Here we search 14 crystals of space group P3m1 for a mean nearest-neighbour distance of 2.54 Å. The tolerance is 0.03 Å. We calculate one candidate after the other with r2SCAN+rVV10 in VASP. The table below gives the known mean atomic mass of each candidate.

| candidate | mean atomic mass (u) |
|---|---|
| Sn2Se3S | 84.40 |
| SiSn3C2 | 68.04 |
| TaWTeSe3 | 121.55 |
| Ti2TeSe3 | 76.71 |
| Si6GeC5 | 25.10 |
| CaMn2AsP | 51.17 |
| WMoSe4 | 99.28 |
| NbWSe2S2 | 83.13 |
| HfWSe4 | 113.04 |
| Ta2Re2Te7Se | 142.21 |
| TaMoTe2Se2 | 115.01 |
| TiPbC2 | 69.77 |
| Ge2PbC | 91.12 |
| LaYO3 | 55.16 |

Earlier results give us a rule of thumb for crystals of space group P3m1. When the mean atomic mass is higher, the mean nearest-neighbour distance is mostly larger too. This guides which candidate we try.

We begin with TaMoTe2Se2 and get 2.63 Å.

That is too high. So next we pick a crystal with a lower mean atomic mass: WMoSe4, at 99.28 u. It gives 2.55 Å.

That is close enough to 2.54 Å. This crystal is the one we wanted.